For ZrTe2 (CdI2 type), the aim is to find the biaxial strain in the (0001) plane at which the volume per atom becomes 29.2 Å³, within 0.1 Å³. This was done with PBE+D3(BJ), using VASP. Keep in mind that we can run it at -2, -1, 0, +1 and +2 %, and at no other setting.

I started at 0 %, which gave 28.3 Å³. Up to now the value is too low. It is known that stretching a crystal usually gives it more volume. Following that, the search moves on to +2 %, where the result is 29.2 Å³. That meets the target within the tolerance, so there was no need to go further. In all, the search used two runs.